For Hf2Ti3B2C3 (Cm), the biaxial strain in the (010) plane giving a volume per atom of 11.835 Å³ within 0.020 Å³ is sought by calculation (PBE, GPAW 26.7.0). Only the following settings are open for runs: -1, -0.5, 0, +0.5 and +1 %.

Run 1, at 0 %, gives 11.776 Å³. So far the value is too low. The next run uses +1 %, chosen because stretching a crystal usually gives it more volume. It gives 11.962 Å³.

From a linear estimate through the last two points, the target lies at about +0.32 %. The nearest setting available is +0.5 %, which gives 11.869 Å³. Search ended without a match. The results for 0 % and +0.5 %, which are neighbouring settings, lie on either side of 11.835 Å³, both outside tolerance. +0.5 % is closest at 11.869 Å³. Interpolated setting for the target: about +0.32 %.